Defect formation energy as a selection criterion for zinc vacancies

The aim is to identify which of 12 zinc vacancies has a defect formation energy of 2.015 eV within 0.200 eV. Candidates are calculated one after another with PBE in GPAW 26.7.0. The outward shift of the neighbours of each candidate, known from earlier calculations, is listed below.

| candidate | crystal structure | defect | mean outward shift of neighbours (Å) |
|---|---|---|---|
| ZnGeCl6 | – | Zn vacancy, sheet, cell of 31 atoms | 0.04 |
| Zn2HgS3 | P6_3mc | Zn vacancy (site 2 of 2), cell of 35 atoms | −0.02 |
| LiZn3 | P6_3/mmc | Zn vacancy, cell of 23 atoms | −0.02 |
| Zn2CdO3 | P3m1 | Zn vacancy (site 2 of 2), cell of 23 atoms | 0.22 |
| Zn4SO3 | P-43m | Zn vacancy, cell of 31 atoms | 0.12 |
| Zn2TeSe | P3m1 | Zn vacancy (site 5 of 6), cell of 35 atoms | −0.20 |
| ZnGeP2 | I-42d | Zn vacancy, cell of 31 atoms | −0.16 |
| ZnAl2S4 | spinel | Zn vacancy, cell of 27 atoms | 0.03 |
| ZnCdO2 | P3m1 | Zn vacancy (site 3 of 3), cell of 35 atoms | 0.55 |
| ZnS | wurtzite | Zn vacancy, −1% biaxial strain in the (0001) plane, cell of 35 atoms | −0.06 |
| Zn2SeS | P3m1 | Zn vacancy (site 6 of 6), cell of 35 atoms | −0.16 |
| ZnTe | Imm2 | Zn vacancy, −3% biaxial strain in the (110) plane, cell of 31 atoms | −0.22 |

In earlier results for zinc vacancies, the defect formation energy is mostly higher when the outward shift of the neighbours is larger. The selection of candidates is based on this.

As the first candidate, the Zn vacancy in Zn2HgS3 is calculated, and its defect formation energy comes out as 3.691 eV.

This result is above the target, so a crystal with a smaller outward shift of the neighbours is taken next: the Zn vacancy in Zn2TeSe, whose outward shift of the neighbours is −0.20 Å. It gives 2.126 eV.

This is within the tolerance around the target of 2.015 eV, so this crystal is the one sought. The search is ended after two runs.